**Locating a prescribed mean nearest-neighbour distance within a set of crystals with the half-Heusler structure that contain platinum**

Among 15 crystals with the half-Heusler structure that contain platinum, the aim is to find one with a mean nearest-neighbour distance of 2.5881 Å, within 0.0200 Å. The mean nearest-neighbour distance is calculated with r2SCAN in VASP, one candidate at a time. The mean atomic mass of each candidate needs no new calculation. It is given in the table below.

| candidate | mean atomic mass (u) |
|---|---|
| NiPtSi | 93.95 |
| GdPtBi | 187.10 |
| AlCuPt | 95.20 |
| MnGaPt | 106.58 |
| InTlPt | 171.43 |
| LaPtSn | 150.90 |
| TaTlPt | 193.47 |
| YPtGe | 118.87 |
| YPtP | 104.99 |
| MgPtSb | 113.72 |
| LaPtBi | 180.99 |
| HfPtSn | 164.09 |
| YPtBi | 164.32 |
| PdPtSi | 109.86 |
| GaInPt | 126.54 |

Earlier work on crystals with the half-Heusler structure that contain platinum links the mean atomic mass to the mean nearest-neighbour distance. Where the mean atomic mass is higher, the mean nearest-neighbour distance is mostly larger as well. This guides the selection.

1. The search starts with YPtGe, which gives 2.7780 Å.
2. The result is above the target. Moving to a lower mean atomic mass leads to NiPtSi, whose mean atomic mass is 93.95 u. The calculation gives 2.4100 Å.
3. A straight line through the last two results puts the target at a mean atomic mass of about 106.01 u. Of the remaining candidates, MnGaPt comes nearest, with 106.58 u. It gives 2.5898 Å.

This crystal meets the target of 2.5881 Å within the tolerance. Three runs were needed in total.